### Locating the biaxial strain in the (010) plane at which TaNbP2 (Imm2) reaches a set mean nearest-neighbour distance

The task is to find the biaxial strain in the (010) plane that puts the mean nearest-neighbour distance of TaNbP2 (Imm2) at 2.495 Å, with a tolerance of 0.001 Å. We calculate with PBEsol, using GPAW. The available settings are -3, -2, -1 and 0 %. There are no runs at any other setting.

The first run is at 0 % and gives 2.514 Å. The value so far is too high. Since stretching a crystal usually moves its atoms apart, the next setting to try is −2 %, on the side that this points to. It gives 2.495 Å. Inside the tolerance. The search finishes after two runs.